Problem: find one of 10 crystals that contain lanthanum with a maximum zone-centre phonon frequency without LO shift of 607.36 cm⁻¹, allowing 20.00 cm⁻¹. Calculations use MACE-MPA-0 in MACE, one candidate at a time. The volume per atom of each candidate is known from earlier calculations and is listed below.

```
candidate	structure	volume per atom (Å³)
LaTiRu2O6	R3	12.1
LaYSc2O6	P3m1	13.3
La2AlRuO6	C2/m	12.0
LaGaGe	I-4m2	23.6
LaFePtSn2	I-4m2	22.6
LaRu2Ge2	I4/mmm	19.3
LaYO3	P-3m1	15.2
La2Mn3Ir3Ge4	P2/m	17.7
LaCeTeO2	I4mm	21.7
LiLaSn2O6	Pmm2	13.6
```

Among crystals that contain lanthanum, a larger volume per atom mostly goes with a lower maximum zone-centre phonon frequency without LO shift, according to earlier results. The search uses this rule.

A first calculation, for LaCeTeO2, yields a maximum zone-centre phonon frequency without LO shift of 378.03 cm⁻¹.

The result falls short of the target. We therefore choose La2Mn3Ir3Ge4, whose volume per atom is smaller (17.7 Å³), and obtain 253.12 cm⁻¹.

This departs from the rule of thumb, since the result for La2Mn3Ir3Ge4 moved away from the target. The volume per atom is not all that counts. The search continues. A value below the target calls for a smaller volume per atom. The choice is La2AlRuO6, whose volume per atom is 12.0 Å³, and its result is 614.63 cm⁻¹.

This is the required crystal. The search took three runs.